**A target electron affinity among sheets that contain magnesium**

Goal: an electron affinity of 3.076 eV, within 0.100 eV, among 12 sheets that contain magnesium. Method: PBEsol in Quantum ESPRESSO, applied to one candidate after another. For each candidate, earlier calculations provide the band gap. These values are collected below.

\begin{tabular}{lr}
\hline
candidate & band gap (eV) \\
\hline
MgHgCl4 & 2.8 \\
MgCl2 & 6.0 \\
MgB2H8 & 5.3 \\
CaMg2I6 & 3.6 \\
CaMg2Cl6 & 5.5 \\
MgNiBr3Cl & 0.8 \\
MgAl2Se4 & 1.3 \\
MgBi2Se4 & 0.9 \\
MgAl2H8 & 4.5 \\
MgTiO3 & 3.5 \\
CaMg2Br6 & 4.6 \\
MgH2O2 & 3.3 \\
\hline
\end{tabular}

We know something from earlier results. In sheets that contain magnesium, the electron affinity is mostly smaller when the band gap is larger. The search uses this. First candidate: MgBi2Se4, with an electron affinity of 4.237 eV. We are above the target. We pick a crystal with a larger band gap. That is MgHgCl4, with 2.8 eV, and it gives 4.748 eV. MgHgCl4 did not behave as the rule of thumb predicts. Its result is further from the target. The band gap is only part of the picture. We are above the target. We pick a crystal with a larger band gap. That is MgB2H8, with 5.3 eV, and it gives 3.134 eV. That crystal meets the target of 3.076 eV. The search ends after three runs.